At which biaxial strain in the (0001) plane does the mean nearest-neighbour distance of IrRu3 (P3m1) come to 2.628 Å, within 0.001 Å? Calculations with r2SCAN, carried out in VASP, are used to answer this. The settings for which runs can be made are limited to -3.6, -2.4, -1.2 and 0 %. Values between or beyond these cannot be calculated.

The first run, at -1.2 %, gives 2.639 Å. With the value too high, the choice of the next setting follows from physics: stretching a crystal usually moves its atoms apart. The run at -3.6 % gives 2.613 Å.

A straight line through the last two runs reaches the target at about -2.2 %. The nearest available setting is -2.4 %, which gives 2.628 Å. This is within the tolerance, and the search ends here.